The target was a volume per atom of 11.502 Å³ for ScN (rock salt), within 0.030 Å³, reached by varying the biaxial strain in the (001) plane. The calculations used PBEsol in CP2K. Runs were possible only at -1, 0, +1 and +2 %.

At 0 %, the first run gave 11.167 Å³. The value so far was too low. Since stretching a crystal usually gives it more volume, the next run used +1 %, which gave 11.336 Å³. A straight line through the last two runs reached the target at about +2.0 %. The nearest available setting, +2 %, gave 11.507 Å³. The result fell inside the tolerance, so no further runs were made. The search took three runs.